Target: an electron affinity of 6.222 eV ± 0.100 eV. Candidates: 12 films that contain oxygen. Method: r2SCAN, GPAW, one candidate per run. The structures used here come from an earlier relaxation carried out with PBE. Values of band gap from earlier calculations are given for all candidates in the table below.

```json
[
  {"candidate": "Li2O(111)", "crystal structure": "antifluorite", "film": "13.4 Å", "band gap (eV)": 3.43},
  {"candidate": "Al2GaBiO6(0001)", "crystal structure": "–", "film": "9 Å, Bi at the surface", "band gap (eV)": 4.10},
  {"candidate": "Mg3Si3Se2O7(001)", "crystal structure": "–", "film": "7 Å, Se at the surface", "band gap (eV)": 1.46},
  {"candidate": "HfSnO4(010)", "crystal structure": "P2_1/m", "film": "7.0 Å", "band gap (eV)": 3.38},
  {"candidate": "Y2O3(0001)", "crystal structure": "P-3m1", "film": "11.8 Å", "band gap (eV)": 4.73},
  {"candidate": "Tl6TeO6(0001)", "crystal structure": "R-3", "film": "3.7 Å", "band gap (eV)": 3.76},
  {"candidate": "ScPO4(110)", "crystal structure": "I4_1/amd", "film": "9.4 Å", "band gap (eV)": 4.60},
  {"candidate": "Ga2O3(0001)", "crystal structure": "R-3c", "film": "9.1 Å", "band gap (eV)": 3.25},
  {"candidate": "HfCdO3(001)", "crystal structure": "C2/m", "film": "21.2 Å", "band gap (eV)": 3.02},
  {"candidate": "GeO2(100)", "crystal structure": "rutile", "film": "6.7 Å", "band gap (eV)": 2.63},
  {"candidate": "TiO2(001)", "crystal structure": "P4_2/mnm", "film": "5.9 Å", "band gap (eV)": 3.10},
  {"candidate": "HfO2(100)", "crystal structure": "P4_2/nmc", "film": "9.0 Å", "band gap (eV)": 3.61}
]
```

Among films that contain oxygen, earlier calculations indicate that a larger band gap usually goes with a smaller electron affinity, and the search is guided accordingly. The search starts with TiO2(001), which gives 4.111 eV. The result falls short of the target. The next candidate therefore has a smaller band gap: GeO2(100) (2.63 eV), which gives 6.254 eV. The search stops at GeO2(100), whose result of 6.254 eV meets the target. Total: two runs.